The question is at which pressure the lattice parameter a of AlInAs2 (P-4m2) reaches 4.0098 Å, within 0.0070 Å. We answer it with PET-OMAD-S calculations in UPET. The set of possible runs is limited to 0, 2, 4, 6 and 8 GPa.

Our first setting is 0 GPa, and it gives 4.1521 Å. The current value is too high. It is known that pressure usually shortens the lattice parameters. Following that, the next setting is 4 GPa, with a result of 4.0737 Å.

A straight line through the last two results hits the target at roughly 7.3 GPa. The nearest setting to that is 8 GPa, which gives 4.0141 Å. This is close enough to the target of 4.0098 Å, and we can stop.